For HfSi2GeO8 (I-4m2), the biaxial strain in the (110) plane is varied until the band gap is 1.62 eV within 0.02 eV. All runs use PBEsol in VASP 6.6.1. The settings open to calculation are -1, 0, +1 and +2 %, and no others.

At +1 % the result is 1.48 eV. This is too low, and one run does not show which way to go. A second run at +2 % gives 1.35 eV. Taking the last two runs as a straight line, the target falls at about −0.1 %. The closest setting available, 0 %, yields 1.61 eV. The result is within the tolerance, and the search stops.

Each run described above appears in the following table, in chronological order.

| strain (%) | band gap (eV) |
|---|---|
| 1 | 1.48 |
| 2 | 1.35 |
| 0 | 1.61 |